## Finding the biaxial strain in the (001) plane that gives Y2HfO5 (Cmcm) the wanted volume per atom

We look for the biaxial strain in the (001) plane that brings the volume per atom of Y2HfO5 (Cmcm) to 15.079 Å³, with a tolerance of 0.050 Å³. The calculations use PBEsol as implemented in VASP. Runs are only possible at the following settings: -1.2, 0, +1.2 and +2.4 %.

At 0 %, the starting point, the result is 15.210 Å³.

It is well established that stretching a crystal usually gives it more volume. With the current value too high, the sensible next choice is -1.2 %, and it yields 14.978 Å³. No available setting works here. The neighbouring settings -1.2 % and 0 % bracket the target of 15.079 Å³, yet both miss it by more than the tolerance. The closest result comes from -1.2 %, at 14.978 Å³. Drawing a straight line between the two results puts the target at roughly -0.7 %.